To find a crystal among 14 crystals of space group P3m1 whose maximum zone-centre phonon frequency without LO shift equals 311.92 cm⁻¹ within 10.00 cm⁻¹, we calculated the maximum zone-centre phonon frequency without LO shift candidate by candidate using LDA in SIESTA.

Earlier calculations provide the mean nearest-neighbour distance for each candidate, and these values are collected in the following table.

```
candidate   mean nearest-neighbour distance (Å)
Mo2SeS3                                    2.41
CuAu2Br2Cl                                 2.64
MgCdS2                                     2.45
Al2InSb2As                                 2.61
AlGaSbAs                                   2.50
GaInSbP                                    2.54
ZnCdHgSe3                                  2.51
InCuSe2                                    2.43
WMoTeSe3                                   2.57
GaInSbAs                                   2.60
InAgAu3                                    2.71
GaAlN2                                     1.90
CdAu3Sn                                    2.75
InAlSb2                                    2.69
```

The choice of candidates was guided by earlier results for crystals of space group P3m1, in which a larger mean nearest-neighbour distance mostly goes together with a lower maximum zone-centre phonon frequency without LO shift.

The first candidate, CdAu3Sn, gives a maximum zone-centre phonon frequency without LO shift of 177.19 cm⁻¹.

This is below the target, so we turned to a crystal with a smaller mean nearest-neighbour distance, namely GaInSbP (2.54 Å), which gives 313.05 cm⁻¹.

With agreement within the tolerance, this crystal is the one sought, found after two runs.